A target effective hole mass among crystals that contain boron

We look for a crystal among 12 crystals that contain boron whose effective hole mass is 0.292 mₑ, to within 0.030 mₑ. Each candidate is calculated in turn, using WC in GPAW. Earlier calculations provide one band gap per candidate. The table lists these values.

| candidate | structure | band gap (eV) |
|---|---|---|
| GaCu2BSe4 | I-4 | 0.86 |
| InBN2 | P3m1 | 0.81 |
| BN | zinc blende | 4.35 |
| InCu2BSe4 | I-4 | 0.55 |
| AlCu2BSe4 | I-4 | 1.34 |
| GaBN2 | R3m | 2.65 |
| AlBN2 | P3m1 | 4.05 |
| AlB2N3 | Imm2 | 2.91 |
| GaBN2 | P3m1 | 2.99 |
| ScBN2 | P3m1 | 1.96 |
| AlGaB2As4 | P-42m | 0.61 |
| BP | wurtzite | 0.87 |

Among crystals that contain boron, a larger band gap mostly goes with a larger effective hole mass. The search uses this rule to choose the next candidate.

We start with InBN2. The calculation gives 0.381 mₑ. The target is lower than this result. A candidate with a smaller band gap is therefore chosen. InCu2BSe4, at 0.55 eV, gives 0.186 mₑ. From a linear estimate through the last two points, the target lies at a band gap of about 0.69 eV. AlGaB2As4, at 0.61 eV, comes closest and returns 0.196 mₑ. After three runs, the screening stops without a suitable crystal. The wanted band gap should lie between 0.61 eV and 0.81 eV, given the results and the rule that guided the search. No candidate left to try falls inside this window. The nearest value came from InBN2, with 0.381 mₑ.